**Finding a chosen minimum direct gap among crystals of two elements**

The target is a minimum direct gap of 6.903 eV, within 0.200 eV. There are 12 crystals of two elements to choose from. Candidates are calculated one by one, using G0W0@HSE06 in VASP. The structures came from an earlier relaxation. That relaxation used r2SCAN+rVV10. For each candidate, the mean atomic mass is known in advance. It is shown below.

```
candidate   structure  mean atomic mass (u)
GeH4             C2/c                    15
Se2C             Pa-3                    57
PbS2           P6_3mc                    90
BN           P6_3/mmc                    12
MoS2         P6_3/mmc                    53
Se2C             Pnma                    57
TiS2           P6_3mc                    37
MoTe2        P6_3/mmc                   117
ZrS2           P6_3mc                    52
GeH4       P2_12_12_1                    15
PtS2           P6_3mc                    86
Se2C           Pna2_1                    57
```

Earlier results for crystals of two elements show a trend. Those with a higher mean atomic mass mostly have a smaller minimum direct gap. This guides the choice.

PtS2 is calculated first. The result is 2.132 eV. The value falls short. So the search moves to a lower mean atomic mass. Next is GeH4 (C2/c), with 15 u. It yields 3.255 eV. This lies below the target. A lower mean atomic mass should help. BN is taken next, with a mean atomic mass of 12 u. The result is 6.953 eV. The search ends here. This crystal is the one sought.